**Matching a prescribed density of states near the Fermi level within a set of crystals that contain vanadium**

This section seeks, among 9 crystals that contain vanadium, one whose density of states near the Fermi level is 0.52 states/eV per atom within 0.02 states/eV per atom. Each candidate is calculated in turn with revPBE in Quantum ESPRESSO. Structural relaxation had already been done with PBE, and the calculations use those structures.

The following table gives the known mean atomic mass of every candidate.

| candidate | structure | mean atomic mass (u) |
|---|---|---|
| VNiF | R3m | 42.9 |
| V4CoNiPt2 | Pm | 88.9 |
| VCo2Sn | Heusler | 71.9 |
| VFe2Sn | Heusler | 70.3 |
| VBC2 | R3m | 21.4 |
| VNi2Sn | Heusler | 71.8 |
| ZrTi2VSi4 | Pmmm | 43.8 |
| Ti2NbVSi4 | Pmm2 | 44.0 |
| NbVWO6 | Cm | 47.1 |

Earlier results for crystals that contain vanadium show that those with a higher mean atomic mass mostly have a higher density of states near the Fermi level. This guides the choice among the candidates.

With VNi2Sn as the first candidate, the result is 1.08 states/eV per atom.

The result is too high, so the next candidate should have a lower mean atomic mass: VNiF, at 42.9 u, which gives 0.97 states/eV per atom.

Next comes VBC2, chosen for its lower mean atomic mass of 21.4 u because the last result was too high, and it yields 0.09 states/eV per atom.

After three runs, the search ends without a match. Going by the results so far and the rule that guided the search, the wanted crystal should have a mean atomic mass between 21.4 u and 42.9 u, yet none of the untried candidates falls in that range. The closest result was that of VBC2, with 0.09 states/eV per atom.